# Ta3NbO10 (Amm2): search over biaxial strain in the (001) plane for a target volume per atom

I want to find the biaxial strain in the (001) plane at which the volume per atom of Ta3NbO10 (Amm2) reaches 16.9 Å³, within 0.1 Å³, using PBEsol calculations in VASP. Runs are possible at -1.6, -0.8, 0, +0.8 and +1.6 % and at no other setting.

Run 1 at 0 %: 17.3 Å³. Result is too high. From physics, stretching a crystal usually gives it more volume. Next I ran −1.6 %, and it gave 16.9 Å³. This is within tolerance, so the search ends after two runs.